At which biaxial strain in the (10-10) plane does HfSiO4 (P-6m2) have a mean nearest-neighbour distance of 1.6900 Å? Tolerance 0.0008 Å. Runs use r2SCAN+D3(BJ)-ATM in the unnamed plane-wave code. Settings are limited to -2, -1, 0, +1 and +2 %. Other values cannot be run.

Started at 0 %. Result: 1.6924 Å. Value too high at this point. Stretching a crystal usually moves its atoms apart, so we try -1 % next. The run gives 1.6882 Å. The search ends here. The results for -1 % and 0 % bracket 1.6900 Å, but both miss the tolerance. -1 % comes closest with 1.6882 Å. A line through the two results hits 1.6900 Å near -0.6 %.